Finding a match for a given effective hole mass in crystals of space group Pbam

Search among 8 crystals of space group Pbam for an effective hole mass of 0.78 mₑ, tolerance 0.08 mₑ. Method: PBEsol in Quantum ESPRESSO, one candidate per run. The candidates and their minimum direct gap, as found in earlier calculations, are as follows.

```
candidate,minimum direct gap (eV)
Zn2SiO4,2.3
Cs2HgSe2,1.9
RbTe,1.0
Ta2O5,3.0
Ba2PbO4,1.6
Sr2PbO4,1.7
BaTa2O6,3.5
Nb2Pd3S8,0.7
```

In earlier results for crystals of space group Pbam, minimum direct gap and effective hole mass mostly rise together. A larger minimum direct gap points to a larger effective hole mass. The next candidate is picked on that basis.

The first run is on Zn2SiO4. It gives 1.16 mₑ.

Above target. Next candidate: Cs2HgSe2, whose minimum direct gap is smaller at 1.9 eV. Result: 2.77 mₑ.

The result for Cs2HgSe2 moved away from the target, against the rule of thumb. The minimum direct gap does not decide alone. The search continues. Since the result lies above the target, we turn to a crystal with a smaller minimum direct gap, namely Nb2Pd3S8 at 0.7 eV. It gives 0.74 mₑ.

That matches the target of 0.78 mₑ. This is the crystal sought.